### Which of the crystals that contain selenium meets the minimum direct gap requirement

Out of 14 crystals that contain selenium, one with a minimum direct gap of 3.781 eV is wanted, within 0.100 eV. The minimum direct gap of each candidate is calculated separately, with TASK in VASP. All calculations used structures that had been relaxed beforehand with HSE06+D3. Below is a table of the candidates and their known mean atomic mass.

| candidate | structure | mean atomic mass (u) |
|---|---|---|
| Se2C | rutile | 56.65 |
| InSe | R3m | 96.90 |
| Sb2TeSe2 | R-3m | 105.81 |
| Al2Se5 | C2/m | 64.12 |
| SbSe2 | C2/m | 93.23 |
| Se2C | P4_2/mnm | 56.65 |
| Sb2TeSe2 | R3m | 105.81 |
| SiSe2 | CdI2 type | 62.01 |
| H4SeCN2 | Pmc2_1 | 15.38 |
| SnSe2 | CdI2 type | 92.22 |
| MoSe2 | R3m | 84.63 |
| H3SeC4 | P2_1/c | 16.25 |
| Zr3HfSe12 | Cm | 87.49 |
| SeCO | R3m | 35.66 |

Earlier results for crystals that contain selenium show that those with a higher mean atomic mass mostly have a smaller minimum direct gap. This guides the choice of candidates.

Starting with SiSe2, the calculated minimum direct gap is 2.152 eV.

This is too low, so the next candidate has a lower mean atomic mass: H3SeC4, whose mean atomic mass is 16.25 u. It gives 3.039 eV.

Since the value is too low, the next choice is H4SeCN2, with a lower mean atomic mass of 15.38 u. The result is 3.994 eV.

The search stops here. Based on the results collected and the rule used for the search, the crystal we are looking for should have a mean atomic mass between 15.38 u and 16.25 u, but no candidate that has not yet been tried lies in that interval. The nearest value found was 3.994 eV, for H4SeCN2.